Which of 14 crystals that contain tungsten has a volume per atom of 16.433 Å³, within 0.300 Å³? We calculate the volume per atom for one candidate at a time with PET-OMat-S in UPET.

The table gives the known mean atomic mass of each candidate.

```
candidate           mean atomic mass (u)
NbV3W2C3 (R3)                       72.2
HfWSi2Ge2 (C2)                      94.0
TaWSiC (Pmm2)                      101.2
W3Si5Ge (Cm)                        85.0
WGe (WC type)                      128.2
WMoSi4 (C2/m)                       65.4
W2Si (P-31m)                       131.9
W5Mo3 (R32)                        150.9
TaW5 (Cmmm)                        183.4
TaNb2W3 (Amm2)                     153.0
Al5InWO12 (P1)                      32.9
CrReW2O12 (I4/mmm)                  49.9
Co3IrW2 (R-3m)                     122.8
HfTiNbWN4 (P2/m)                    69.9
```

Earlier results for crystals that contain tungsten link the two properties: a higher mean atomic mass usually means a larger volume per atom. We use this to choose. CrReW2O12 is tried first. Its volume per atom is 13.922 Å³. Since the value is too low, the next candidate has a higher mean atomic mass. That is HfWSi2Ge2, with 94.0 u. Its result is 15.669 Å³. With a straight line through the last two results, we expect the target near a mean atomic mass of 113.3 u. We take Co3IrW2 (122.8 u) and get 12.919 Å³. The result for Co3IrW2 went the wrong way. The mean atomic mass does not fully control the result. The search continues. Since the value is too low, the next candidate has a higher mean atomic mass. That is TaW5, with 183.4 u. Its result is 16.454 Å³. This crystal fits. No further candidate is needed.